# Controlling the band gap of SnSiO4 (Cmmm) by biaxial strain in the (001) plane

At what biaxial strain in the (001) plane does the band gap of SnSiO4 (Cmmm) reach 2.072 eV within 0.010 eV? Runs with PBEsol in VASP settle this. Calculations are available only at -1.5, -1, -0.5 and 0 %, so the answer must be chosen from these settings.

A first calculation at -0.5 % yields 2.155 eV. The value is too high so far, and the direction of change is not yet known, so 0 % is tried next. The result is 2.071 eV.

The target of 2.072 eV is thereby reached within the tolerance, after two runs in total. Interpolating between the calculated settings, 2.072 eV itself corresponds to roughly -0.006 %.